The following question is considered: which of 9 crystals that contain oxygen has a band gap of 5.7 eV, within 0.2 eV? The band gap is obtained with MS2 in VASP 6.6.1, one candidate after another. Prior to these calculations, the structures had been relaxed with PBEsol.

For all candidates the mean atomic mass is known in advance. The values are given in the following table.

| candidate | structure | mean atomic mass (u) |
|---|---|---|
| Zr2HfO6 | Immm | 51 |
| MgZnAl4O8 | F-43m | 23 |
| AlHO2 | Pnma | 15 |
| VPO5 | C2/m | 23 |
| BaSn2PbO6 | Pmm2 | 68 |
| Ca2ZnCl2O2 | I4/mmm | 35 |
| Ba2ZrTiO6 | Amm2 | 51 |
| SiO2 | Cmce | 20 |
| HfO2 | P2_1/c | 70 |

The choice is guided by a trend seen in earlier results for crystals that contain oxygen: among them, a higher mean atomic mass mostly goes with a smaller band gap. For the first candidate, Ba2ZrTiO6, the calculation gives 3.0 eV. A crystal with a lower mean atomic mass is needed because the last value is too low. The choice falls on SiO2 (mean atomic mass 20 u), which gives 5.8 eV. The target of 5.7 eV is met within the tolerance, and the search among the crystals ends here.